Target for this search: a mean nearest-neighbour distance of 2.626 Å for TiRh (P4/mmm), within 0.002 Å, set by choosing the shear strain between [100] and [001]. The runs are done with PBEsol in VASP 6.6.1. The available settings are 0, +1.5, +3 and +4.5 %, and runs at settings in between are not possible.

The first run, at 0 %, gives 2.668 Å. Starting from an end setting gave a result that is too high. The search therefore proceeds in the one direction left open, to +3 %, where the result is 2.640 Å.

Following a linear estimate from the last two results, the target lies near +4.5 %, so the next run is at +4.5 %. It gives 2.626 Å. This lies within the tolerance, so the search ends here.